## Selection of crystals of space group I-4 by minimum direct gap

The question addressed here is which of 9 crystals of space group I-4 has a minimum direct gap of 10.62 eV, within 0.10 eV. The minimum direct gap is calculated for one candidate at a time with GLLB-SC in GPAW. The atomic positions and cell shapes were taken from earlier relaxations carried out with PBEsol.

Each candidate's mean atomic mass has been determined previously and is shown below.

<table>
<tr><th>candidate</th><th>mean atomic mass (u)</th></tr>
<tr><td>SiGe5N8</td><td>35.95</td></tr>
<tr><td>In2CdSe4</td><td>93.99</td></tr>
<tr><td>Ga2CuAgSe4</td><td>78.34</td></tr>
<tr><td>Ga2CdSe4</td><td>81.11</td></tr>
<tr><td>HfGe5N8</td><td>46.69</td></tr>
<tr><td>MgSO4</td><td>20.06</td></tr>
<tr><td>Sc2CdSe4</td><td>74.03</td></tr>
<tr><td>AlGa4As5</td><td>68.05</td></tr>
<tr><td>Si4SnC5</td><td>29.11</td></tr>
</table>

Among crystals of space group I-4, previous calculations indicate that a higher mean atomic mass generally accompanies a smaller minimum direct gap. The search is directed accordingly.

The first candidate is Ga2CuAgSe4, and its minimum direct gap comes out at 0.97 eV.

This result is too low, so a crystal with a lower mean atomic mass is taken next: MgSO4, whose mean atomic mass is 20.06 u. It gives 10.64 eV.

This crystal thus satisfies the condition of the search, which ends here.